The electron affinity across films that contain oxygen: a search for one value

Using HSE06@PBE in GPAW, we calculate the electron affinity of 13 films that contain oxygen one at a time until one reaches 2.9 eV, within 0.1 eV. All structures here are relaxed beforehand with PBE. From earlier calculations, each candidate has the following band gap:

```
candidate	crystal structure	film	band gap (eV)
ZrO2(100)	P4_2/mnm	9.8 Å	5.876
MgZn3O4(10-10)	–	11 Å, Mg at the surface	2.823
AlGaO3(100)	C2/m	5.2 Å	3.963
PbCO3(001)	Pnma	12.8 Å	5.005
MgZn3CdHgO6(10-10)	–	10 Å, Hg at the surface	2.577
SiGeO4(010)	Cmmm	15.5 Å	3.844
ZrGeO4(010)	Cmmm	13.5 Å	3.011
Ga2Ge2O7(001)	C2/c	13.9 Å	4.444
ZrSiO4(100)	I-4m2	5.6 Å	4.994
HfSnO4(001)	P2/c	10.6 Å	3.866
Zr2SnO6(010)	–	8 Å, Sn at the surface	3.258
ZrGeSO3(001)	–	11 Å, S at the surface	2.353
ZrHfO4(110)	I4_1/a	3.6 Å	5.574
```

Among films that contain oxygen, a larger band gap mostly goes with a smaller electron affinity, according to earlier results. This guides our next pick.

1. Our first choice, HfSnO4(001), yields 3.4 eV.
2. The value is too high. Next comes Ga2Ge2O7(001), whose band gap of 4.444 eV is larger, and it gives 4.3 eV.
3. Ga2Ge2O7(001) goes the wrong way. The rule of thumb fails here, and other factors besides the band gap matter. We need a lower value, so we choose ZrO2(100), with a larger band gap of 5.876 eV. Its result is 2.9 eV.

That value matches the target, 2.9 eV, and the search ends after three runs.